At what biaxial strain in the (111) plane does the volume per atom of TaFePb2O6 (Fm-3m) come to 13.0 Å³, give or take 0.1 Å³? This search answers the question with PET-OMat-S calculations run in UPET. Runs are available at -2, 0, +1 and +2 % and at no other settings.

The first run, at 0 %, gives 12.7 Å³.

The value obtained so far is too low. Since stretching a crystal usually gives it more volume, the next run uses +2 %, which gives 13.2 Å³.

Drawing a straight line through the last two points puts the target near +1.2 %. We run the closest available setting, +1 %, and obtain 12.9 Å³.

With 12.9 Å³ at +1 %, the target is met, and the search ends after three runs.

The following table gathers the runs described above, kept in the order in which they were done.

```json
[
  {"strain (%)": 0, "volume per atom (Å³)": 12.7},
  {"strain (%)": 2, "volume per atom (Å³)": 13.2},
  {"strain (%)": 1, "volume per atom (Å³)": 12.9}
]
```